## Screening crystals that contain oxygen by effective hole mass

Which of 12 crystals that contain oxygen has an effective hole mass of 1.9 mₑ, within 0.1 mₑ? We calculate the effective hole mass for one candidate at a time with PBEsol+U in the unnamed plane-wave code.

The table below lists the band gap of each candidate from earlier calculations.

| candidate | band gap (eV) |
|---|---|
| RbLuTi2O6 (Amm2) | 2.6 |
| BaSrHf2O6 (Cmmm) | 3.6 |
| MgTi2GeO6 (R3) | 1.8 |
| KLuTi2O6 (Amm2) | 2.6 |
| TiSnPb2O6 (Fm-3m) | 2.6 |
| AlInCdO4 (R3m) | 1.0 |
| MgTiGeSnO6 (R3) | 1.2 |
| MgGeSn2O6 (R3) | 1.9 |
| HfTiPb2O6 (P4mm) | 2.4 |
| TiSiO4 (Cmmm) | 1.4 |
| LiScO2 (R-3m) | 3.8 |
| NaLuTi2O6 (Amm2) | 2.7 |

For crystals that contain oxygen, earlier results link a larger band gap to a smaller effective hole mass in most cases. The choice of candidates follows this rule.

The search begins with KLuTi2O6, which gives 1.4 mₑ.

The value is too low. MgGeSn2O6, with a smaller band gap of 1.9 eV, comes next and gives 1.9 mₑ.

The result matches the target of 1.9 mₑ, so this is the crystal sought. The search ends after two runs.